## Finding the share of B replaced by Ga at which BN (P-6m2) reaches a target lattice parameter a

The question is at which share of B replaced by Ga the lattice parameter a of BN (P-6m2) reaches 2.94 Å, within 0.04 Å. This can be answered with calculations using rev-vdW-DF2 in VASP. Only the following settings can be run: 0, 33.3, 66.7, 83.3 and 100 %.

Starting at 33.3 %, the calculation gives 2.73 Å. That is too low, and from one run alone it is not clear which way to go, so a second run is made at 66.7 %. It gives 2.97 Å. That is within tolerance of the target, so the search stops here. Interpolated between the calculated points, the setting for exactly 2.94 Å is roughly 62.5 %.